Among 11 crystals that contain aluminium, one with a formation energy of -2.94 eV/atom (tolerance 0.10 eV/atom) is sought. The formation energy is calculated candidate by candidate using SevenNet-l3i5 in SevenNet 0.13.0.

Known values of mean atomic mass for the candidates are as follows.

```
candidate           mean atomic mass (u)
AlCuSb4O12 (P2/m)                     43
YSc3AlInN6 (Pmm2)                     37
Sc4AlGa3O12 (R3)                      30
AlGaPN (Pmc2_1)                       35
AlGaIn2Se6 (R3)                       80
TaAlO4 (Pnc2)                         45
AlGa3Ag4Se8 (C2)                      81
La2AlBiO6 (P4/mmm)                    61
AlFe3Ni3Sb (Amm2)                     62
Sc2AlGaO6 (R3)                        28
AlInSbP (P-4m2)                       74
```

The choice is guided by earlier results for crystals that contain aluminium: in these, the formation energy is mostly higher where the mean atomic mass is higher. The first candidate is AlCuSb4O12, with a formation energy of -1.39 eV/atom. This is too high, so a crystal with a lower mean atomic mass is tried next: Sc2AlGaO6, whose mean atomic mass is 28 u. It gives -2.93 eV/atom. This is the crystal that matches -2.94 eV/atom, so the search finishes here.